## Setting the mean nearest-neighbour distance of InN (wurtzite) by strain along [1-100] under uniaxial stress

For InN (wurtzite), we look for the strain along [1-100] under uniaxial stress that brings the mean nearest-neighbour distance to 2.193 Å, to within 0.001 Å, using PET-OMat-S calculations in UPET 0.3.1. The available settings are limited to -1.5, 0, +1.5 and +3 %.

The search opens with a run at 0 %. The result is 2.185 Å.

The value so far is too low. Since stretching a crystal usually moves its atoms apart, the next run uses +3 %, which gives 2.193 Å. That is within tolerance of the target, so the search stops here after two runs.